# Finding a crystal with the wanted transverse speed of sound among crystals that contain lithium

This search covers 14 crystals that contain lithium. The goal is a transverse speed of sound of 2.098 km/s within 0.100 km/s, and we calculate candidates one at a time using PBEsol in GPAW. The table below lists the volume per atom for each candidate, taken from earlier calculations.

```
candidate              volume per atom (Å³)
Li3Ag (P6_3/mmc)                      16.57
LiSb (P4/mmm)                         21.07
Li3As (Fm-3m)                         14.30
Li2AlInSe4 (I-4)                      24.48
LiAlPtSn (F-43m)                      16.06
Li2MgPb (P6_3/mmc)                    22.13
NaLiH2 (P4/mmm)                       11.07
Li2TiAl (Heusler)                     14.60
LiGaS2 (P-3m1)                        16.27
Li6SeS2 (I4/mmm)                      16.17
Li2AlAg (F-43m)                       15.24
NaLiGa2Te4 (I-4)                      31.68
LiAlSi (half-Heusler)                 17.23
LiAsSe2 (P4/mmm)                      19.20
```

Earlier results for crystals that contain lithium show that those with a larger volume per atom mostly have a lower transverse speed of sound, which helps choose where to look next.

We start with NaLiH2, which gives a transverse speed of sound of 4.812 km/s.

The result is too high, so the next volume per atom should be larger. Li2MgPb has 22.13 Å³. It gives 2.154 km/s.

This is the crystal we were looking for, so the search stops here.